Which of 9 crystals of the Cu3Au type has a Fermi velocity of 1.5 ×10⁵ m/s, within 0.2 ×10⁵ m/s? I calculate the Fermi velocity with WC in SIESTA 5.4.2, one candidate at a time.

For each candidate, the volume per atom from earlier calculations is:

| candidate | volume per atom (Å³) |
|---|---|
| Ag3Pd | 16.249 |
| AgW3 | 15.790 |
| LaPd3 | 18.133 |
| ScPd3 | 15.367 |
| Pt3Ru | 14.682 |
| Mn3Ge | 11.776 |
| Ni3Ge | 11.080 |
| YPd3 | 16.793 |
| Fe3Au | 12.988 |

Earlier results for crystals of the Cu3Au type show that those with a larger volume per atom mostly have a higher Fermi velocity. I use this to choose the next candidate.

For Mn3Ge, the first candidate, the Fermi velocity comes out as 1.9 ×10⁵ m/s. Above the target. A crystal with a smaller volume per atom comes next, Ni3Ge with 11.080 Å³, giving 1.6 ×10⁵ m/s. This crystal meets the target, and I end the search.